I looked for one of 10 crystals of three elements with a formation energy of −2.4488 eV/atom within 0.0700 eV/atom, calculating the candidates one by one with PBE in VASP.

From earlier calculations, the mean nearest-neighbour distance of each candidate is as follows:

```
candidate          mean nearest-neighbour distance (Å)
TaIrO4 (P2_1/c)                                  2.032
Ti4CN2 (I4/mmm)                                  2.085
MnSnS2 (C2/m)                                    2.683
MgZnI4 (I4_1/amd)                                3.241
HgPt5P (P4/mmm)                                  2.548
Mg2SiO4 (P6_3mc)                                 1.718
EuAgO2 (R-3m)                                    2.127
CrAuSe2 (P-3m1)                                  2.663
YAl2N3 (Cm)                                      1.956
GaAgTe2 (R3m)                                    2.682
```

Within crystals of three elements, earlier results point to a higher formation energy for those with a larger mean nearest-neighbour distance in most cases, so I used that as a guide.

The first candidate was MgZnI4, with a formation energy of −0.3853 eV/atom.

Since the result is above the target, I picked Ti4CN2, whose mean nearest-neighbour distance is smaller, at 2.085 Å. It came out at −1.3248 eV/atom.

With the result too high, I turned to Mg2SiO4, which has a smaller mean nearest-neighbour distance (1.718 Å), and obtained −2.4003 eV/atom.

This crystal fits the target, so no further candidates needed checking.